This search seeks the biaxial strain in the (100) plane for which Al2CuRu (Cmmm) has a volume per atom of 13.00 Å³, with a tolerance of 0.01 Å³. Each run is a PBEsol calculation performed in VASP 6.6.1. Within this study, a crystal can be evaluated at -1.5, -1, -0.5 and 0 % only.

The search begins at 0 %, where the result is 13.04 Å³. So far the value is too high. It is known that stretching a crystal usually gives it more volume. The search therefore moves to -0.5 %, and the result is 13.00 Å³. This value satisfies the tolerance, and the search therefore ends.